### Solution: choosing among films that contain phosphorus by work function

We look among 11 films that contain phosphorus for one with a work function of 4.57 eV, within 0.06 eV. Each candidate is calculated separately with r2SCAN in the unnamed plane-wave code. The mean nearest-neighbour distance of every candidate is already known from previous calculations. The values are collected here:

| candidate | crystal structure | film | mean nearest-neighbour distance (Å) |
|---|---|---|---|
| MoP(11-20) | WC type | 9.6 Å | 2.42 |
| GaNi7P2(100) | I4/mmm | 5.4 Å | 2.24 |
| Hf4BiAsP2(11-20) | P-6m2 | 5.6 Å | 2.54 |
| TaNbP2(010) | Pc | 9.4 Å | 2.47 |
| TaAsP(010) | C2/m | 10.0 Å | 2.44 |
| NbPS(001) | Immm | 6.0 Å | 2.45 |
| NbP(110) | I4_1md | 5.9 Å | 2.46 |
| RhP2(100) | P2_1/c | 5.3 Å | 2.21 |
| TaNb2P3(11-20) | P-6m2 | 10.0 Å | 2.49 |
| Cu2PS4(100) | I-42m | 13.3 Å | 2.10 |
| Ta2BP(11-20) | R-3m | 5.0 Å | 2.29 |

Earlier results for films that contain phosphorus show that those with a larger mean nearest-neighbour distance mostly have a smaller work function. We use this to decide which candidate to try next. Starting with TaNb2P3(11-20), we find a work function of 4.04 eV. With the value too low, the next choice is MoP(11-20), which has a smaller mean nearest-neighbour distance of 2.42 Å and gives 4.59 eV. We have found the crystal we were looking for, after two runs.